We looked for the share of K replaced by Li that brings the density of KI (rock salt) to 3.41 g/cm³, with a tolerance of 0.03 g/cm³, using PBEsol in Quantum ESPRESSO. The runs were limited to 0, 25, 50, 75 and 100 %, so no other settings were available to us.

At 25 %, the result is 3.34 g/cm³. Since this is too low and we do not yet know which way the value changes, we also ran 75 %, which gives 3.78 g/cm³. The target falls between what we got at 25 % and at 75 %. We therefore ran 50 %, between the two, and got 3.50 g/cm³. Neither 25 % nor 50 % gets within the tolerance of the target, even though 3.41 g/cm³ lies between their results and no setting lies between them. The best we have is 25 % at 3.34 g/cm³. Interpolating linearly gives an estimate of about 36 %.

All of the runs described so far are summarised in the table below, in the order in which they were made.

| share replaced (%) | density (g/cm³) |
|---|---|
| 25 | 3.34 |
| 75 | 3.78 |
| 50 | 3.50 |